We want to find which of 10 crystals of four elements has a maximum zone-centre phonon frequency without LO shift of 382 cm⁻¹, within 20 cm⁻¹. We calculate the maximum zone-centre phonon frequency without LO shift for one candidate at a time with PET-OMat-S in UPET 0.3.1.

Earlier calculations give the bulk modulus of each candidate, as listed below.

| candidate | structure | bulk modulus (GPa) |
|---|---|---|
| CrWMo2N4 | P3m1 | 295 |
| La2ZnSiO6 | P4/mmm | 169 |
| HfTaNbC3 | Imm2 | 276 |
| Al8Ni2PtRu | C2 | 89 |
| Cd4Te2SeS | R3m | 40 |
| Hf3Nb2Mo3N8 | Pm | 267 |
| Sc2CrFeO6 | R3 | 174 |
| AlGa5SbP5 | P3m1 | 68 |
| Hf2Sn2PI | P4mm | 87 |
| TaNb2VO8 | Cmm2 | 180 |

To choose the next candidate, I rely on earlier results for crystals of four elements: those with a higher bulk modulus mostly have a higher maximum zone-centre phonon frequency without LO shift.

1. We start with TaNb2VO8, whose maximum zone-centre phonon frequency without LO shift comes out at 711 cm⁻¹.
2. Since the last value is too high, the next candidate is Cd4Te2SeS, with a lower bulk modulus of 40 GPa. We obtain 249 cm⁻¹.
3. We fit a straight line to the last two results and obtain a bulk modulus of about 80 GPa for the target. The closest remaining candidate, Hf2Sn2PI with 87 GPa, gives 234 cm⁻¹.
4. Against the rule of thumb, Hf2Sn2PI takes us further from the target. The bulk modulus alone does not decide the outcome, and we go on. To raise the result, we look for a crystal with a higher bulk modulus. Sc2CrFeO6, at 174 GPa, gives 623 cm⁻¹.
5. This is above the target, so we pick a crystal with a lower bulk modulus next: Al8Ni2PtRu, with a bulk modulus of 89 GPa. It gives 383 cm⁻¹.

The search stops here, after five runs, because this crystal meets the target closely enough.